Among 11 crystals that contain tin, we searched for one with an effective hole mass of 1.57 mₑ, within 0.05 mₑ, calculating one candidate at a time with VASP at the SCAN level.

The band gap of each candidate is known from earlier calculations and is listed in the following table.

```
candidate              band gap (eV)
ScTaSn2O6 (Fm-3m)               2.20
ThPdSn (half-Heusler)           0.54
Si13Sn (R3)                     0.82
Si2SnPbO8 (Cmmm)                1.38
HfSn3O8 (P-42m)                 2.44
ZnBeSn2As4 (I-42m)              0.31
SnSiO4 (Pmn2_1)                 2.81
HfSnO4 (P-4m2)                  2.58
SrAl2SnO6 (I-42m)               1.39
SnSiO4 (I4_1md)                 3.22
ZrGe2SnO8 (Cmmm)                2.40
```

Earlier results for crystals that contain tin show that those with a larger band gap mostly have a larger effective hole mass. This guides the choice among the candidates.

A first calculation for HfSnO4 gives 1.73 mₑ.

The value lies above the target, and the next candidate, ZrGe2SnO8, has a smaller band gap of 2.40 eV. It yields 1.56 mₑ.

Since this lies within the tolerance, this crystal is the one that was looked for, and two runs were needed in all.